**GeSiC2 (R3m): finding the thickness of a hydrogen-capped film with (11-20) faces that gives the wanted band gap**

The task: find the thickness of a hydrogen-capped film with (11-20) faces at which GeSiC2 (R3m) has a band gap of 2.02 eV, within 0.02 eV. We use PBEsol in VASP for each run. The calculations can be done at 4.7, 6.3, 7.9 and 9.5 Å. No other settings are available.

First run: at 7.9 Å, we get 2.07 eV. That is too high. One run does not tell us which way to go, so we try a second setting, 9.5 Å. It gives 2.03 eV. This is close enough to the target of 2.02 eV, and we stop after two runs.